This search finds the pressure that gives Cu3Pt (Cu3Au type) a Young's modulus of 168.72 GPa, within 0.70 GPa. Each run is a PBEsol calculation in VASP. The accessible settings are limited to 0, 1.5, 3 and 4.5 GPa.

At 3 GPa, the first run yields 178.36 GPa.

This is too high, and a single run does not show which way to go. A second run at 0 GPa gives 168.69 GPa.

This is within the tolerance, so the search ends.